Results of the band gap search over crystals that contain nitrogen

Which of the 11 crystals that contain nitrogen has a band gap of 4.186 eV, give or take 0.200 eV? I checked one candidate at a time with PBE+D3(BJ) calculations in SIESTA.

The table below collects the mean nearest-neighbour distance of the candidates from earlier calculations.

| candidate | mean nearest-neighbour distance (Å) |
|---|---|
| Si3N4 (P6_3/m) | 1.740 |
| InN (wurtzite) | 2.188 |
| BN (zinc blende) | 1.568 |
| Zn3GaBN4 (Cc) | 1.772 |
| In2AgAuI2N2 (C2) | 2.332 |
| ZnGeN2 (R-3m) | 2.095 |
| Ga2AsN (P-4m2) | 2.159 |
| LiAlSi2N4 (I-4) | 1.802 |
| Al2Ga2As3N (Cm) | 2.206 |
| Si2GeSn3N8 (Pm) | 1.855 |
| Si3N4 (Fd-3m) | 1.810 |

Among crystals that contain nitrogen, a larger mean nearest-neighbour distance has mostly gone with a smaller band gap in earlier results. That steered which candidate I picked next. I started with BN, which gave 4.585 eV. The value was above the target. Going to a larger mean nearest-neighbour distance meant Si3N4 (P6_3/m), at 1.740 Å, which gave 4.120 eV. That matches the target of 4.186 eV, so the search among the crystals ended here after two runs.